Search among crystals that contain niobium for a set density of states near the Fermi level

Question: which of 12 crystals that contain niobium has a density of states near the Fermi level of 1.540 states/eV per atom, within 0.030 states/eV per atom? The density of states near the Fermi level is calculated for one candidate at a time, with PBEsol in GPAW.

The table below gives the volume per atom of the candidates as found in earlier calculations.

\begin{tabular}{lr}
\hline
candidate & volume per atom (Å³) \\
\hline
NbVMo2 (P2/m) & 15.2 \\
ZrNbC2 (Pmmn) & 11.8 \\
TaNb2C3 (Immm) & 11.0 \\
TaNbN (P3m1) & 13.3 \\
Nb6InCd (Pm-3) & 18.0 \\
Sr2TiNbO6 (P4/mmm) & 12.4 \\
NbWSiGe (Pmm2) & 15.7 \\
TaNbB2 (Amm2) & 11.1 \\
NbWSi4 (F222) & 13.9 \\
Ta2NbRu4W (P4mm) & 15.3 \\
NbWMo2 (Heusler) & 15.8 \\
HfNbO4 (I-4m2) & 13.4 \\
\hline
\end{tabular}

Guide for the choice: in earlier results for crystals that contain niobium, volume per atom and density of states near the Fermi level mostly rise together.

The first calculation, for NbWSiGe, gives 0.508 states/eV per atom. To bring the value up, Nb6InCd is chosen (volume per atom 18.0 Å³, larger). Result: 1.521 states/eV per atom. Done after two runs. Nb6InCd gives 1.521 states/eV per atom, close enough to 1.540 states/eV per atom.